To find the pressure giving AlCo (CsCl type) a lattice parameter a of 2.839 Å (tolerance 0.002 Å), a series of CHGNet 0.3.0 calculations was carried out in the chgnet package. Results can only be obtained for 0, 3, 6 and 9 GPa.

A first run at 0 GPa yields 2.854 Å. At this stage the result is too high. It is known that pressure usually shortens the lattice parameters, so the search moved to 3 GPa, which gave 2.838 Å.

As this is within the tolerance around the target, the search ends. An interpolation between the runs puts the point of exactly 2.839 Å at roughly 2.81 GPa.